This section determines the pressure at which the maximum zone-centre phonon frequency without LO shift of PdTe2 (CdI2 type) reaches 192 cm⁻¹, within 1 cm⁻¹, using r2SCAN calculations in VASP. Runs can be carried out at 0, 1.5, 3 and 6 GPa, and at no other setting.

At 0 GPa, the initial run gives 179 cm⁻¹.
The value from the first run, made at the end of the available range, is too low. The search accordingly moves to the settings that remain on one side, beginning with 1.5 GPa, which gives 182 cm⁻¹.
By a linear estimate through the last two points, the target lies at about 6.5 GPa. The next run therefore uses 6 GPa and gives 192 cm⁻¹.
The result therefore matches the target of 192 cm⁻¹ within the tolerance, and no further runs are needed.